I looked for a crystal among 14 crystals of three elements with an electronic permittivity of 3.1 within 0.2, calculating one candidate at a time with PBEsol in VASP 6.6.1. Below is the band gap of each candidate, taken from earlier calculations.

| candidate | band gap (eV) |
|---|---|
| Ba2SrCl6 (P-62m) | 4.2 |
| Li4I3Cl (Pm-3m) | 4.1 |
| Sr2HN (P-3m1) | 1.7 |
| CaLiN (Pnma) | 1.5 |
| Ba3SeS2 (P-3m1) | 1.9 |
| ZnBeTe2 (P3m1) | 1.6 |
| AlPO4 (P3_221) | 5.7 |
| PbZrO3 (cubic perovskite) | 2.3 |
| HfGeO4 (P-42_1m) | 2.5 |
| LiClO3 (Pnma) | 4.8 |
| ScAl2N3 (Immm) | 1.3 |
| LuTaO4 (P2/c) | 4.0 |
| AlNO4 (P3_121) | 5.5 |
| CsAgF2 (P4/mmm) | 1.3 |

Among crystals of three elements, a larger band gap has mostly gone with a lower electronic permittivity in earlier results. That guided the choice here. The first candidate is Li4I3Cl, with an electronic permittivity of 4.0. That is too high, so the next candidate has a larger band gap: AlNO4, at 5.5 eV. It gives 3.0. This crystal is the one being sought, so the search ends after two runs.